The goal is to find the strain along [001] under uniaxial stress that gives Bi4Te3Se2S (Pm) a density of 7.515 g/cm³, within 0.005 g/cm³. Calculations with PET-MAD-S 1.6+D3(BJ) in UPET 0.3.1 are used for this. The calculations can only be done at -3, -2, -1 and 0 %.

A first run is made at −2 %. It gives 7.550 g/cm³. So far the result is too high. Since stretching a crystal usually lowers its density, the next setting should be −1 %. The run with −1 % gives 7.517 g/cm³. This value is close enough to 7.515 g/cm³. No further runs are needed.